The question is at which biaxial strain in the (001) plane the volume per atom of Ga2O3 (C2/m) reaches 11.27 Å³, within 0.05 Å³. This can be answered with calculations using PBE+D3(BJ) in CP2K. The set of settings is fixed at 0, +1.5, +3 and +4.5 %, and runs outside that set are not possible.

Starting at 0 %, the calculation gives 10.90 Å³. So far the result is too low, and because stretching a crystal usually gives it more volume, the search moves to +1.5 %. That run gives 11.12 Å³. Drawing a straight line through the last two points puts the target near +2.5 %. I used +3 %, the closest available setting, and got 11.37 Å³. Between the neighbouring settings +1.5 % and +3 % the result passes through 11.27 Å³, but neither run lands within tolerance, so no setting qualifies. The nearest is +3 %, giving 11.37 Å³. A linear estimate between the two places the target near +2.4 %.